## Dependence of the mean nearest-neighbour distance of Hg4PbS5 (Imm2) on biaxial strain in the (100) plane

Target: a mean nearest-neighbour distance of 2.6074 Å for Hg4PbS5 (Imm2), to within 0.0010 Å. Variable: biaxial strain in the (100) plane. Calculations: PBE, VASP 6.6.1. Calculations are available only at -2, -1, 0, +1 and +2 %.

At +2 %, the calculation yields 2.6340 Å. The result is too high. The next setting, 0 %, was taken on the side indicated by the fact that stretching a crystal usually moves its atoms apart. It gave 2.6206 Å. A straight line through the last two runs reaches the target at about −2.0 %. The nearest available setting is −2 %, which gives 2.6075 Å. This satisfies the tolerance for the target value 2.6074 Å, and the search ends after three runs.